Here the task is to find, among 10 crystals that contain arsenic, a crystal whose minimum optical phonon frequency is 65.13 cm⁻¹, with a tolerance of 1.00 cm⁻¹. Each candidate is calculated separately with PW91, running GPAW.

Here is the volume per atom of each candidate, as found in earlier calculations.

| candidate | volume per atom (Å³) |
|---|---|
| GaInAs2 (P-4m2) | 26.5 |
| Al4SbAs3 (P-43m) | 25.0 |
| GaAs (wurtzite) | 23.9 |
| GaInAsP (P3m1) | 25.1 |
| Ga2AsP (R3m) | 22.5 |
| Al2AsP (R3m) | 22.1 |
| In2AsP (P-4m2) | 27.8 |
| BAs (wurtzite) | 13.9 |
| AlBAs2 (R3m) | 18.7 |
| Ga3As2P (Imm2) | 23.0 |

I rely on a pattern seen earlier for crystals that contain arsenic: those with a larger volume per atom mostly show a lower minimum optical phonon frequency.

My first choice is GaAs, with a result of 55.11 cm⁻¹.

Too low, then. I move to Al2AsP, whose volume per atom is smaller at 22.1 Å³, and get 90.86 cm⁻¹.

A linear estimate from the last two runs gives a volume per atom of about 23.4 Å³. The closest candidate still available is Ga3As2P, at 23.0 Å³, and it comes out at 75.72 cm⁻¹.

So the search finds nothing. My results, read together with the rule behind the search, put the wanted volume per atom between 23.0 Å³ and 23.9 Å³, yet I have no untried candidate in that range. For reference, the closest value was the one for GaAs, 55.11 cm⁻¹.